A target transverse speed of sound among crystals that contain lithium

This section searches 11 crystals that contain lithium for a transverse speed of sound of 3.259 km/s, with a tolerance of 0.060 km/s. The calculations use PBEsol in VASP and proceed candidate by candidate.

Earlier calculations give the volume per atom of every candidate. These values are collected in the following table.

```
candidate           volume per atom (Å³)
Li2TaBiO6 (R3)                      11.0
LiInS2 (P3m1)                       22.4
LiYSe2 (R-3m)                       22.2
LiOsO3 (R3c)                         9.7
LiPt5 (P6/mmm)                      17.2
K2Li2SeS (Imma)                     22.4
SrLi (CsCl type)                    36.7
Li8TeS3 (Pm-3m)                     16.8
Li2HfN2 (P-3m1)                      9.7
BaLi2GeSe4 (I-42m)                  24.9
BaLi2Se2 (I4/mmm)                   22.2
```

Among crystals that contain lithium, a larger volume per atom has in earlier results mostly gone together with a lower transverse speed of sound. The search draws on this tendency.

A first calculation for LiYSe2 gives a transverse speed of sound of 2.442 km/s.

This is too low, so a crystal with a smaller volume per atom comes next. It is Li2TaBiO6, with a volume per atom of 11.0 Å³, and it gives 3.301 km/s.

The result falls within the tolerance around the target. This crystal is therefore the one looked for, found after two runs.